Aim of these runs: find the biaxial strain in the (001) plane at which the mean nearest-neighbour distance of CaO (rock salt) comes to 2.365 Å within 0.001 Å. Method: rigid-ion Morse, program: LAMMPS. I can only run the calculations at 0, +1, +2 and +3 %.

Starting point: +2 %, giving 2.372 Å. Too high, and the direction is unknown after one run. Second run at 0 %: 2.387 Å. Drawing a straight line through the last two results, I expect the target near +2.9 %. I run the closest setting, +3 %, and get 2.365 Å. Close enough to 2.365 Å. I stop the search after three runs.